Here's the question. At what biaxial strain in the (001) plane does the density of InPt3 (Cu3Au type) reach 18.23 g/cm³, within 0.01 g/cm³? We answer it with vdW-DF-C09 calculations in SIESTA. The choices are -1.5, -1, -0.5 and 0 %. Those are the only settings we can run.

We start at -0.5 %. That gives 18.10 g/cm³.

Our value is too low. Because stretching a crystal usually lowers its density, the next step is -1.5 %. It gives 18.23 g/cm³. This one is within the tolerance. So we are finished. It took two runs.